# Search over biaxial strain in the (001) plane for the target mean nearest-neighbour distance of Al4Ga2AsP5 (Cm)

Runs with PBEsol in VASP determine at which biaxial strain in the (001) plane the mean nearest-neighbour distance of Al4Ga2AsP5 (Cm) equals 2.376 Å, within 0.001 Å. The available runs cover 0, +1, +2 and +3 % and no other settings.

Starting at +3 %, the calculation gives 2.390 Å. The value so far is too high. Since stretching a crystal usually moves its atoms apart, the search moves to +1 %, which gives 2.377 Å. The target of 2.376 Å is met within the tolerance, so no further run is needed.